We looked for a crystal among 14 crystals that contain carbon whose density is 13.971 g/cm³, within 0.400 g/cm³, calculating one candidate at a time using revPBE in GPAW.

We already know the mean atomic mass for all candidates, as shown below.

```
candidate  structure  mean atomic mass (u)
CO2            Fd-3m                 14.67
MgTl2C2        P-3m1                 91.42
TaGaC2          P3m1                 68.67
HfMoC           P3m1                 95.48
VGaC2           P3m1                 36.17
NbGaC2          P3m1                 46.66
ZrMoC2        P4/mmm                 52.80
Si2Ge2PbC       P3m1                 70.11
HfTaC2        P4/mmm                 95.87
Ti8C5           R-3m                 34.08
TiTaC2        P4/mmm                 63.21
WC         NiAs type                 97.93
HfTaCN          P3m1                 96.36
TiTa2VC2        P3m1                 80.79
```

Within crystals that contain carbon, the mean atomic mass and the density have mostly risen together in earlier results: a higher mean atomic mass, a higher density. That helps decide where to look.

The search begins with HfTaC2, which gives 13.278 g/cm³.

That is too low, so a crystal with a higher mean atomic mass comes next: WC, with a mean atomic mass of 97.93 u. It gives 15.237 g/cm³.

The result lies above the target. We therefore moved to a lower mean atomic mass and tried HfTaCN (96.36 u), which gives 13.704 g/cm³.

That matches the target of 13.971 g/cm³, and the search ends with this crystal.